# How a crystal with a target band gap is picked out from crystals of space group Pm that contain oxygen

Among 9 crystals of space group Pm that contain oxygen, the one with a band gap of 3.524 eV is to be found, to within 0.090 eV. The candidates are calculated one at a time in SIESTA 5.4.2 with PBE+U. A different method, PBEsol, had been used to relax the crystal structures before these calculations were made. The table below gives the known mean atomic mass of all candidates.

```
candidate,mean atomic mass (u)
HfSi2GeO8,36.27
HfGeSn2O8,51.38
Ta3NbO10,56.84
Li6VPO8,15.72
Ta3VO10,53.84
HfTi2GeO8,39.57
Ti2SnPb3O9,65.34
Hf2TiSiO8,46.74
Zr2HfGeO8,46.80
```

From earlier results it is known that, for crystals of space group Pm that contain oxygen, the band gap is mostly smaller when the mean atomic mass is higher. This rule, which is limited to crystals of space group Pm that contain oxygen, is followed here. A value of 1.543 eV is obtained for HfGeSn2O8, the first candidate. A lower mean atomic mass should bring the value up, so Li6VPO8 is chosen, with 15.72 u. Its result is 4.158 eV. This result is too high, so a crystal with a higher mean atomic mass is chosen next: HfSi2GeO8, whose mean atomic mass is 36.27 u. It gives 3.558 eV. Since the result is close enough to the target, 3.524 eV, this crystal is taken as the answer.